### Which of the crystals of space group P3m1 has the volume per atom we want

The question was which of 12 crystals of space group P3m1 comes to a volume per atom of 35.693 Å³, within 0.900 Å³. I calculated the volume per atom one candidate at a time with PBEsol in VASP 6.6.1. The mean atomic mass, which did not need calculating, is given for each candidate in the table below.

```
candidate  mean atomic mass (u)
NbSnPbC                     108
In2BAs3                      78
BeCd3O4                      51
Sr3GeTe                      93
TiNbCo8W2                    82
ZnSnSeS                      74
SrTiO3                       37
Zn4Te3Se                     90
Si3GeO8                      24
Mn2CuSe2S                    61
Pb2TeSe                     155
MnMoSeS                      65
```

The choice was guided by earlier results for crystals of space group P3m1, where those with a higher mean atomic mass mostly also have a larger volume per atom.

For Si3GeO8, the first one I calculated, the result was 17.995 Å³. Being too low, the result pointed to a crystal with a higher mean atomic mass. That was Sr3GeTe, at 93 u, with a result of 35.251 Å³. That matches 35.693 Å³, so this crystal is the one the search was after.